## Reaching a wanted density in Ta2Nb2VN5 (C2/m): a scan of the pressure

The question here is which pressure brings the density of Ta2Nb2VN5 (C2/m) to 10.62 g/cm³ within 0.02 g/cm³. It is answered with PBE calculations in SIESTA 5.4.2. The choice is limited to 0, 3, 6 and 9 GPa, because runs were possible only at these settings.

Starting at 0 GPa gives a value of 10.52 g/cm³. Up to this point the value was too low. It is known that pressure raises the density, so the search moved to 3 GPa and obtained 10.62 g/cm³. This meets the target within the tolerance, which ended the search.